At which biaxial strain in the (001) plane does the volume per atom of Al3InO6 (Cm) come to 10.302 Å³, within 0.020 Å³? I answered this with calculations using SevenNet-l3i5 in SevenNet. Only -1.6, -0.8, 0, +0.8 and +1.6 % can be used as settings.

At 0 %, the first calculation yields 10.410 Å³. The value so far is too high. Since stretching a crystal usually gives it more volume, I moved to −0.8 %, which gave 10.304 Å³. This falls within the tolerance, which ends the search after two runs.